**CoIrSiGe (P2_1): steering its uniaxial stress with the strain along [001] under uniaxial stress**

The task is to find the strain along [001] under uniaxial stress at which CoIrSiGe (P2_1) has a uniaxial stress of 1.49 GPa, within 0.10 GPa. Calculations with PET-OMat-S, run in UPET, provide the answer. The available runs cover -2, -1, +1 and +2 % and nothing in between.

We start at -2 % and obtain -0.92 GPa. The value so far is too low. Since more stretching needs more tensile stress, the next setting to try is -1 %, which gives -0.48 GPa. The last step was in the right direction but too small. Pushing on to +1 % gives 0.70 GPa. A linear estimate based on the last two runs lands at about +2.3 %, so the next run uses +2 %, the nearest available setting. It gives 1.53 GPa. The value meets the target of 1.49 GPa within the tolerance. The search is complete after four runs.